For AlGaIn4P6 (Cm), the question is which strain along [100] under uniaxial stress gives a volume per atom of 23.77 Å³, within 0.02 Å³. Calculations with PBEsol, run in Quantum ESPRESSO 7.5, are used to answer it. Calculations are available only at the following settings: -3, -1.5, 0, +1.5 and +3 %.

We begin at 0 %, where the calculation gives 23.52 Å³. The value so far is too low. Since stretching a crystal usually gives it more volume, the next setting to try is +1.5 %, which gives 23.64 Å³.

From the last two runs, a linear estimate places the target at roughly +3.1 %. The next run is at +3 %, the closest available setting, and yields 23.76 Å³. Since this lies within the tolerance, the search is finished.